Search over number of layers for a target electron affinity in MoTe2 (P6_3/mmc)

Calculations with PBE in PySCF were used to determine at which number of layers the electron affinity of MoTe2 (P6_3/mmc) comes to 3.96 eV, within 0.01 eV. The geometries were taken from an earlier relaxation with rev-vdW-DF2. Runs are available at 1, 2, 3 and 4 layers and at no other settings, which means the setting in question can only be one of these.

The search begins at 2 layers, where the result is 3.85 eV. Being too low, this value calls for a second run to settle the direction, made at 4 layers and giving 3.96 eV. Since the value is within the tolerance, the search ends at this run, having used two runs in total.